The aim is to find the pressure at which the mean nearest-neighbour distance of TiCoSb (half-Heusler) reaches 2.522 Å, within 0.002 Å, using rev-vdW-DF2 calculations in CP2K. At present, the calculations can be carried out at 0, 2, 4 and 6 GPa only.

A first run at 0 GPa comes out at 2.554 Å. Our value at this stage is too high, and pressure usually brings the atoms closer together. The next setting is therefore 2 GPa, with a result of 2.543 Å. From the last two runs, a straight line puts the target at about 5.8 GPa. Closest to that is 6 GPa, with a result of 2.522 Å. With this result inside the tolerance, no further runs are needed.